We want to find the pressure at which HfAl2PbO6 (I-42m) has a band gap of 2.34 eV, to within 0.02 eV. The calculations are done with PBEsol in SIESTA. Keep in mind that calculations are possible at 0, 5, 10 and 20 GPa and at no other settings.

Run 1 is made at 5 GPa. Result: 2.23 eV. The result lies below the target. Since one run gives no direction, we probe at 20 GPa and get 1.94 eV. Drawing a straight line through the last two results, we expect the target near -0.7 GPa. The closest setting we can use is 0 GPa. It gives 2.35 eV. The target is reached within the tolerance after three runs, and the search is complete.

All of the runs discussed so far are gathered below, in the order in which they were made.

```
pressure (GPa)  band gap (eV)
5                        2.23
20                       1.94
0                        2.35
```